I want to know at which share of Pb replaced by Sn the refractive index of PbF2 (fluorite) comes to 1.88, within 0.01. To find out, I run PBEsol calculations in Quantum ESPRESSO 7.5. The settings at which I am able to carry out runs are 0, 25, 50, 75 and 100 %.

I start with a run at 75 % and obtain 1.94. Since the result lies above the target and one run says nothing about the direction, I add a run at 100 %, which gives 1.97. The linear estimate from the last two runs puts the target at about 25 %. The nearest setting I can use is 25 %, and there I get 1.87. This result lies within the tolerance of the target value, so no further run is needed.